### Dependence of the in-plane stress of TiGeO4 (Cmmm) on biaxial strain in the (100) plane

The biaxial strain in the (100) plane at which the in-plane stress of TiGeO4 (Cmmm) reaches 10.4 GPa, within 1.0 GPa, is sought by calculations with PBE in VASP. Only the settings -2, -1, +1 and +2 % are available for runs.

The search is started at +1 %, where 5.1 GPa is obtained. The value obtained so far is too low. Since more stretching needs more tensile stress, +2 % was run next, and 9.8 GPa was obtained. The tolerance is met, and the search is concluded after two runs.